We looked for a crystal with an elastic constant C13 of 122.68 GPa, within 5.00 GPa, among 13 crystals that contain nickel. Each candidate was calculated in turn with MACE-MPA-0 in MACE 0.3.16. Earlier calculations had already given the volume per atom for every candidate. These values are collected below.

| candidate | structure | volume per atom (Å³) |
|---|---|---|
| Al2NiCuRu2 | P4mm | 12.91 |
| Ni4Cu5Pt | P4/mmm | 11.92 |
| Mn2In8NiCu | P422 | 20.35 |
| Mn2GaTlNi4 | R-3m | 13.47 |
| NiIr2Ru | P3m1 | 13.55 |
| CoNi2Ru2Si10 | R3m | 14.03 |
| NiWSi2 | P4/mmm | 12.75 |
| MnFe4CoNi2 | P4/mmm | 11.52 |
| FeNi2TeO6 | R3 | 11.13 |
| CrFe2CoNi8 | P4/mmm | 11.16 |
| AlTlNi2 | P4/mmm | 14.50 |
| Ni3Ag2Au | P-3m1 | 14.48 |
| NiRuBi2 | P-3m1 | 20.17 |

Among crystals that contain nickel, a larger volume per atom had mostly gone with a lower elastic constant C13 in earlier results. The choice of candidates followed this trend.

The first candidate was NiIr2Ru, whose elastic constant C13 came out at 190.37 GPa. The result exceeded the target, and a candidate with a larger volume per atom was chosen, NiRuBi2 at 20.17 Å³. This gave 77.51 GPa. The result fell short of the target, and a candidate with a smaller volume per atom was chosen, AlTlNi2 at 14.50 Å³. This gave 121.20 GPa. This crystal was therefore the one sought, and the search ended after three runs.